Which of 9 films with (11-20) faces has an ionisation energy of 3.795 eV, within 0.050 eV? The ionisation energy is calculated for one candidate at a time, with PBEsol in GPAW.

Earlier calculations provide the band gap of every candidate. The values are shown below.

```json
[
  {"candidate": "AlBAs2(11-20)", "crystal structure": "R3m", "film": "5.5 Å", "band gap (eV)": 0.4},
  {"candidate": "SiC(11-20)", "crystal structure": "wurtzite", "film": "9.2 Å, H-capped", "band gap (eV)": 2.7},
  {"candidate": "MgGeN2(11-20)", "crystal structure": "R-3m", "film": "7.4 Å", "band gap (eV)": 0.3},
  {"candidate": "SrZn2Sb2(11-20)", "crystal structure": "P-3m1", "film": "9.0 Å", "band gap (eV)": 0.7},
  {"candidate": "AsP(11-20)", "crystal structure": "R3m", "film": "5.4 Å", "band gap (eV)": 0.3},
  {"candidate": "Cd3TeSe2(11-20)", "crystal structure": "P3m1", "film": "6.6 Å", "band gap (eV)": 1.4},
  {"candidate": "Ge(11-20)", "crystal structure": "P6_3/mmc", "film": "6.0 Å, H-capped", "band gap (eV)": 1.9},
  {"candidate": "GaAlSb2(11-20)", "crystal structure": "R3m", "film": "4.3 Å", "band gap (eV)": 1.2},
  {"candidate": "AlInP2(11-20)", "crystal structure": "P3m1", "film": "8.0 Å", "band gap (eV)": 1.7}
]
```

In the earlier results for films with (11-20) faces, the ionisation energy was mostly higher for crystals whose band gap is larger. This trend guided the order in which candidates were examined.

The calculation for the first candidate, SiC(11-20), yields 5.073 eV.

With the result too high, SrZn2Sb2(11-20) is taken next, as its band gap of 0.7 eV is smaller. It gives 3.796 eV.

The target of 3.795 eV is matched within the tolerance by this crystal, and the search was closed after two runs.